This entry determines, by calculations with vdW-DF-cx in SIESTA, the biaxial strain in the (001) plane that brings the density of BaSrHf2O6 (P4/mmm) to 8.03 g/cm³ within 0.01 g/cm³. Calculations are available at the following settings only: -0.8, 0, +0.8 and +1.6 %.

The search begins at 0 %, which gives 7.93 g/cm³.

Given that stretching a crystal usually lowers its density, a value that is too low points towards -0.8 %. The run at that setting gives 8.03 g/cm³.

That result lies within the tolerance, and the search is complete.